Search over biaxial strain in the (0001) plane for CdH2O2 (P-3m1). Target volume per atom: 9.687 Å³ ± 0.010 Å³. Method PBE+D3(BJ), program GPAW. The available settings are -2.4, -1.6, -0.8 and 0 %, and no others can be run.

The first calculation, at 0 %, returns 9.970 Å³. As stretching a crystal usually gives it more volume, a value that is too high calls for a step toward -0.8 %. That run gives 9.878 Å³.

A straight line through the last two runs reaches the target near -2.46 %. Nearest available setting -2.4 % gives 9.692 Å³. This result is close enough to 9.687 Å³, and the search ends.